For HfTi6N7 (I4/mmm), the biaxial strain in the (001) plane was sought at which the volume per atom equals 9.56 Å³ to within 0.03 Å³, using VASP with r2SCAN. The runs are restricted to the settings -2, -1, 0, +1 and +2 %.

An initial calculation at 0 % resulted in 9.88 Å³. As the result is too high and stretching a crystal usually gives it more volume, the search was moved accordingly. With -1 %, 9.73 Å³ was obtained. A linear estimate from the last two results places the target near -2.1 %. The closest available setting is -2 %, which gave 9.57 Å³. At -2 %, the result of 9.57 Å³ satisfies the target of 9.56 Å³. In total, three runs were needed.